Which of 12 crystals that contain zinc has a shear modulus of 32.47 GPa, within 0.70 GPa? I calculate the shear modulus with Stillinger-Weber in LAMMPS 22 Jul 2025, one candidate at a time.

I list below the known mean nearest-neighbour distance of the candidates, as obtained in earlier calculations.

```json
[
  {"candidate": "ZnCd3Te2S2 (Cmm2)", "mean nearest-neighbour distance (Å)": 2.531},
  {"candidate": "ZnCd4Te5 (R3m)", "mean nearest-neighbour distance (Å)": 2.749},
  {"candidate": "Zn3Hg3TeS5 (P3m1)", "mean nearest-neighbour distance (Å)": 2.420},
  {"candidate": "Zn2Hg4Te3S3 (Pm)", "mean nearest-neighbour distance (Å)": 2.535},
  {"candidate": "Zn6Te2SeS3 (P3m1)", "mean nearest-neighbour distance (Å)": 2.432},
  {"candidate": "Zn3Cd3Te4SeS (Pm)", "mean nearest-neighbour distance (Å)": 2.572},
  {"candidate": "ZnCd4Te4Se (R3m)", "mean nearest-neighbour distance (Å)": 2.696},
  {"candidate": "ZnHg3Te4 (P-43m)", "mean nearest-neighbour distance (Å)": 2.713},
  {"candidate": "ZnCdSe2 (Pmc2_1)", "mean nearest-neighbour distance (Å)": 2.499},
  {"candidate": "ZnCdSe2 (R3m)", "mean nearest-neighbour distance (Å)": 2.494},
  {"candidate": "ZnHg5Te6 (P31m)", "mean nearest-neighbour distance (Å)": 2.734},
  {"candidate": "Zn4TeSe3 (Pmm2)", "mean nearest-neighbour distance (Å)": 2.485}
]
```

In earlier results for crystals that contain zinc, the shear modulus mostly went down when the mean nearest-neighbour distance went up. This guides the search.

My first run is for ZnCd3Te2S2, and the result is 27.82 GPa. Too low, so I move to a smaller mean nearest-neighbour distance and pick Zn6Te2SeS3 (2.432 Å). The result is 35.44 GPa. Linear estimate from the last two runs: a mean nearest-neighbour distance of about 2.471 Å. Of those left, Zn4TeSe3 (2.485 Å) is nearest and gives 32.10 GPa. This is the crystal I was looking for, so the search ends here.